This search goes through 11 crystals of space group R32 that contain oxygen to find a net spin moment per atom of 0.223 μB, within 0.020 μB. We calculate the net spin moment per atom with PBE+U in VASP 6.6.1 for one crystal at a time. Earlier calculations give the volume per atom of each candidate, as the following table lists.

| candidate | volume per atom (Å³) |
|---|---|
| BaNi2Bi2O7 | 18.9 |
| Ca7VCo2O12 | 11.9 |
| SrV2B2O7 | 16.0 |
| LuCr3B4O12 | 10.0 |
| BaV2Sb2O7 | 19.7 |
| Ca6V3FeO12 | 12.2 |
| Sr6Mn2Rh3O15 | 13.7 |
| Sr6FeCo3O12 | 12.9 |
| Ca7MnIr2O12 | 12.8 |
| GdAl3B4O12 | 9.3 |
| TaMn3B4O12 | 10.5 |

Among crystals of space group R32 that contain oxygen, a larger volume per atom mostly goes with a smaller net spin moment per atom, as earlier results show. The search uses this to choose its candidates.

We begin with BaV2Sb2O7 and obtain 0.000 μB.

Since the value is too low, we choose SrV2B2O7, with a smaller volume per atom of 16.0 Å³. The calculation gives 0.000 μB.

The result lies below the target. We therefore turn to Ca7MnIr2O12, whose volume per atom of 12.8 Å³ is smaller, and obtain 0.269 μB.

A straight line through the last two results puts the target at a volume per atom of about 13.3 Å³. Among the crystals left, Sr6Mn2Rh3O15 comes nearest with 13.7 Å³, and it gives 0.038 μB.

The last two points, on a straight line, place the target near a volume per atom of 13.0 Å³. We choose Sr6FeCo3O12, whose volume per atom of 12.9 Å³ comes closest, and obtain 0.227 μB.

With this result, the search has found the crystal it needs.